Finding the thickness of a film with (010) faces that gives Mg4TeSe3 (Cm) a set band gap

The task: find the thickness of a film with (010) faces that gives Mg4TeSe3 (Cm) a band gap of 2.940 eV, within 0.020 eV. We calculate with PBEsol in Quantum ESPRESSO. We can run the calculation only at 4.3, 6.5, 8.6 and 10.8 Å.

At 10.8 Å the calculation gives 2.525 eV. With the first run placed at the extreme end of the range and its result too low, the search could only move in one direction. 8.6 Å was therefore tried next, giving 2.602 eV. The direction is right, the step too short. At 4.3 Å the result is 2.948 eV. This meets the target of 2.940 eV. The search ends.